For AlGa2InO6 (R3), we look for the biaxial strain in the (0001) plane that brings the minimum direct gap to 2.531 eV, to within 0.010 eV, using PBE calculations in Quantum ESPRESSO 7.5. For this, the options are -0.5, 0, +0.5 and +1 %, with nothing outside that list.

Run one is at 0 % and comes out at 2.596 eV. That is above the target, and a single run does not show which way to move, so a second run is made at +0.5 %. It gives 2.531 eV. That falls within tolerance, which finishes the search in two runs.